**Screening of crystals of space group P-3m1 by band gap**

Goal: find among 12 crystals of space group P-3m1 one with a band gap of 3.6 eV within 0.1 eV. Candidates are calculated one after another using HSE06@PBE in GPAW. The crystal structures were relaxed beforehand with PBE. Already available for all candidates: the mean atomic mass.

```
candidate,mean atomic mass (u)
Y2SO2,48.37
Cs3Ta2NbO9,66.50
AlGaAg2O4,47.06
Cs2RbSn3I9,123.30
Li3Ta2NbO9,41.31
Ba4HgSnS6,88.42
Na3Ta2NbO9,44.52
K3Ta2NbO9,47.74
Rb3Ta2NbO9,57.01
SrZn2N2,49.28
Cs4TaBiF12,63.86
BaSr2MgGe2O8,43.58
```

Earlier results for crystals of space group P-3m1 show a trend. Those with a higher mean atomic mass mostly have a smaller band gap. This guides the choice of the next candidate.

Candidate 1 is Li3Ta2NbO9. The calculated band gap is 3.8 eV. Too high. So the next pick has a higher mean atomic mass. Na3Ta2NbO9, with 44.52 u, gives 3.8 eV. The result is above the target. K3Ta2NbO9 has a higher mean atomic mass (47.74 u) and is tried next. It gives 3.7 eV. This is the crystal that was looked for. The search ends here.